Using VASP 6.6.1 and PBE, a series of runs was performed on Ta2O5 (Pmm2) to locate the strain along [010] under uniaxial stress at which its volume per atom equals 12.63 Å³ within 0.01 Å³. Only the following settings can be computed: -1.6, -0.8, 0, +0.8 and +1.6 %.

A first calculation at 0 % gives a value of 12.76 Å³. So far the value is too high. It is known that stretching a crystal usually gives it more volume. The search therefore continues with -0.8 %, and the result is 12.70 Å³. A linear estimate from the last two results places the target near -1.73 %, so the next run is made at -1.6 %, yielding 12.64 Å³. This result is close enough to the target, within the stated tolerance, and the search ends at this point.

The table below lists each run described above, in the sequence in which it was performed.

\begin{tabular}{lr}
\hline
strain (\%) & volume per atom (Å³) \\
\hline
0 & 12.76 \\
-0.8 & 12.70 \\
-1.6 & 12.64 \\
\hline
\end{tabular}